Target: a mean nearest-neighbour distance of 2.57 Å ± 0.03 Å, sought among 11 crystals of three elements. Each candidate is a separate r2SCAN calculation in the unnamed code. Known values of mean atomic mass for all candidates:

| candidate | structure | mean atomic mass (u) |
|---|---|---|
| Zn2SeS | P2 | 60 |
| Si3SnC2 | Cmc2_1 | 38 |
| InAgAu2 | P3m1 | 154 |
| NiRhRu2 | P3m1 | 91 |
| NbSi3C4 | P3m1 | 28 |
| In3Cu3Sn2 | P4mm | 97 |
| Bi2SO2 | I4/mmm | 96 |
| Hg4SeS3 | Pmm2 | 122 |
| CrAgO2 | C2/m | 48 |
| MgScGe | P6_3/mmc | 47 |
| Ga2In5P7 | R3m | 66 |

Among crystals of three elements, a higher mean atomic mass has mostly gone with a larger mean nearest-neighbour distance in earlier results. The search used this as a guide.

The search begins with InAgAu2, whose mean nearest-neighbour distance comes out at 2.87 Å.

As the result exceeds the target, the next candidate has a lower mean atomic mass. Hg4SeS3 (122 u) yields 2.58 Å.

As this is close enough to the target of 2.57 Å, no further crystals were examined.